The question considered is which strain along [010] under uniaxial stress brings the band gap of GeSnTeS (Cm) to 0.699 eV, with a tolerance of 0.010 eV. It is answered by mBJ calculations in VASP. Structural relaxation was carried out separately, with PBE, before the properties were computed. Calculations are available only at the following settings: -3, -2, -1 and 0 %.

The run at 0 %, the first of the series, gives 0.756 eV. A value that is too high at the outermost setting leaves only one direction open. This was the outcome of the first run, and the search continued with -2 %, which gave 0.616 eV. A straight line through the last two runs reaches the target at about -0.8 %. The nearest available setting is -1 %, which gives 0.703 eV. The result is close enough to 0.699 eV, so no further runs are needed. The search took three runs.